At which strain along [010] under uniaxial stress the density of NiPt2RuGe4 (Pm) comes to 11.608 g/cm³, within 0.005 g/cm³, is settled here by calculations with PBEsol in GPAW. Within this work, runs are possible at -4.5, -3, -1.5 and 0 % and at no other settings.

With 0 % as the first setting, the result is 11.514 g/cm³. It is known that stretching a crystal usually lowers its density. With the present value too low, the next run therefore uses -1.5 %, which yields 11.552 g/cm³. Since the last step did not go far enough, -3 % comes next, giving 11.579 g/cm³. Linear estimation from the last two runs gives about -4.6 %. Of the available settings, -4.5 % lies nearest, and it yields 11.607 g/cm³. With this value inside the tolerance, the search is complete after four runs.